The shear strain between [1-100] and [0001] needed for a chosen mean nearest-neighbour distance in WMoN2 (P-3m1)

For WMoN2 (P-3m1), which shear strain between [1-100] and [0001] brings the mean nearest-neighbour distance to 2.149 Å, within 0.001 Å? We calculate it with PBEsol, using VASP. The available runs are at 0, +0.75, +1.5 and +2.25 % only.

Starting from +0.75 %, we obtain 2.161 Å.

This is above the target, and one run is not enough to know which way to move. At 0 % the result is 2.166 Å.

From the last two runs, a straight line gives about +2.55 %. Closest available is +2.25 %, which gives 2.149 Å.

That lands within the tolerance around the target 2.149 Å, and we stop.